# Selecting among films with (110) faces by maximum atomic spin moment

This section looks for one among 8 films with (110) faces with a maximum atomic spin moment of 3.67 μB, within 0.05 μB. Candidates are calculated one at a time with PW91 in FLEUR MaX-R8.1. The crystal structures had been relaxed with PBE before these calculations.

The table below lists the density of states near the Fermi level of each candidate. These values come from earlier calculations.

| candidate | crystal structure | film | DOS within 0.2 eV of the Fermi level (states/eV per atom) |
|---|---|---|---|
| MnNi(110) | P4/mmm | 8.3 Å | 0.588 |
| Fe3Si(110) | Fm-3m | 7.9 Å | 0.929 |
| Mn2Fe3Ni5(110) | – | 9 Å, Mn at the surface | 0.807 |
| MnInNi2(110) | Heusler | 8.6 Å | 0.661 |
| AlFeRh2(110) | – | 8 Å, Fe at the surface | 0.661 |
| FeNi(110) | – | 9 Å, Fe at the surface | 0.855 |
| MnZnPd2(110) | Pmmm | 9.0 Å | 0.390 |
| Al2Fe3Ni5(110) | – | 9 Å, Al at the surface | 0.791 |

The choice is guided by earlier results. For films with (110) faces, those with a higher density of states near the Fermi level mostly show a smaller maximum atomic spin moment.

First, AlFeRh2(110) is calculated. The result is 3.22 μB. The value is too low. So the search moves to a lower density of states near the Fermi level. The next candidate is MnNi(110) (0.588 states/eV per atom), which gives 3.64 μB. That matches the target. No further crystal needs to be checked.